# Finding the share of Zr replaced by Nb that gives ZrC (rock salt) the lattice parameter a we want

This example shows how to search for the share of Zr replaced by Nb that brings the lattice parameter a of ZrC (rock salt) to 4.51 Å, within 0.01 Å. Each run is a PBE calculation in ABINIT. Each calculation has to use one of the settings listed here: 0, 33.3, 66.7 and 100 %.

We begin at 100 %, which gives 4.48 Å. Our first run sat at one end of the range of settings, and the value it gave was too low. The only way forward is towards the other end, so we try 33.3 % next and obtain 4.63 Å. Since the target falls between the values at 33.3 % and 100 %, the next run is at 66.7 %, in between. This gives 4.55 Å. The search stops here without a setting that works. For 66.7 % and 100 %, which sit side by side among the available settings, the results lie either side of 4.51 Å but both fall outside the tolerance. The better of the two is 100 %, at 4.48 Å. A straight line between them crosses the target at about 86 %.